The aim was a lattice parameter a of 10.298 Å for YScInN3 (C2/m), within 0.010 Å, by adjusting the pressure. All runs were PET-MAD-S 1.6 calculations in UPET. I should mention that I'm limited to 0, 4, 8, 12 and 16 GPa, and runs at any other setting aren't possible.

Starting at 0 GPa, I obtained 10.412 Å. So far the value had come out too high. As pressure usually shortens the lattice parameters, the sensible next step was 4 GPa, and that run gave 10.338 Å.

Drawing a straight line through the last two results gives about 6.2 GPa for the target. The closest setting I could use was 8 GPa, and there the result was 10.269 Å. So the search ends without a match. The target, 10.298 Å, falls between the results for the neighbouring settings 4 GPa and 8 GPa, and neither is within the tolerance. The closest result is 10.269 Å, for 8 GPa. On a straight line between the two, the target would be met at about 6.3 GPa.